Finding the right share of Zn replaced by Mg for a chosen lattice parameter c in Zn3CdSe2S2 (Cmm2)

The question here is which share of Zn replaced by Mg brings the lattice parameter c of Zn3CdSe2S2 (Cmm2) to 5.615 Å, within 0.010 Å. We answer it with PBEsol calculations in VASP 6.6.1. The choice is limited to the settings that can actually be calculated, namely 0, 33.3, 66.7 and 100 %.

We start at 66.7 % and get 5.723 Å.

That is too high, and a single run does not show which way to go, so the next run is at 33.3 %. It gives 5.649 Å.

The value is heading toward the target but falls short, so we push on to 0 %, which gives 5.613 Å.

With this result inside the tolerance, the search is complete after three runs.